Search over strain along [111] under uniaxial stress for a target density in AlNi (CsCl type)

This record follows a search for the strain along [111] under uniaxial stress that brings the density of AlNi (CsCl type) to 6.06 g/cm³, within 0.01 g/cm³. All runs used PBEsol in VASP. Results can be looked up for the settings -1.5, 0, +1.5 and +3 %, but not for any intermediate setting.

Starting at +3 %, we obtain 5.96 g/cm³.

Given that the value is too low and that stretching a crystal usually lowers its density, the appropriate next setting is 0 %. It yields 6.06 g/cm³.

With this result the target of 6.06 g/cm³ is met, and the search ends.